Determination of the strain along [1-100] under uniaxial stress at which Ta3Al3C5 (P6_3/mmc) attains a prescribed uniaxial stress

For Ta3Al3C5 (P6_3/mmc), the strain along [1-100] under uniaxial stress is sought at which the uniaxial stress amounts to -3.7 GPa, with a tolerance of 0.4 GPa. Calculations with MACE-MPA-0 in MACE serve to find it. The settings open to calculation are restricted to -1, -0.5, +0.5 and +1 %.

The first run, at -0.5 %, gives -1.9 GPa.

The value obtained so far is too high. Since more stretching needs more tensile stress, the next run is made at -1 %, which gives -3.9 GPa. Since this falls within the tolerance, the search is complete, two runs having been made.